Density among crystals of space group Pmm2 that contain sulfur

Which of 14 crystals of space group Pmm2 that contain sulfur has a density of 5.11 g/cm³, within 0.07 g/cm³? The density is calculated for one candidate at a time, with PBE in VASP.

The mean atomic mass of each candidate is already known:

```
candidate   mean atomic mass (u)
CsInSO                     73.95
Cd4SeS3                    78.10
Ge4Te2SeS                  82.09
Cd3HgSe2S2                 94.99
HfSnPb2S6                  90.40
ZnCd2TeSeS                 88.14
ZnHgTeS                   106.41
GePbSeS                    97.72
Zn2Cd2SeS3                 66.34
CsGaSO                     62.67
Ta2S5                      74.60
CsAlSO                     51.99
ZnGeSeS                    62.26
Zn4Te2SeS                  78.47
```

For crystals of space group Pmm2 that contain sulfur, those with a higher mean atomic mass mostly have a higher density. This guides the choice.

The first candidate is ZnGeSeS. Its density comes out as 4.84 g/cm³.

The result is below the target. We pick a crystal with a higher mean atomic mass. This is Zn2Cd2SeS3, at 66.34 u. It gives 4.62 g/cm³.

The rule of thumb did not hold for Zn2Cd2SeS3. Its result moved away from the target. The mean atomic mass is not all that counts. The search goes on. To raise the value, a crystal with a higher mean atomic mass is needed. Cd4SeS3, with 78.10 u, gives 4.81 g/cm³.

A straight line through the last two results puts the target at a mean atomic mass of about 96.67 u. Of those left, GePbSeS comes nearest, with 97.72 u. It gives 6.07 g/cm³.

From the last two results, a straight line points to a mean atomic mass near 82.77 u. Ge4Te2SeS is nearest among the rest, at 82.09 u. It gives 5.46 g/cm³.

The value is too high. A lower mean atomic mass should help, so we try Zn4Te2SeS (78.47 u). It gives 5.10 g/cm³.

This crystal matches the target. The search ends.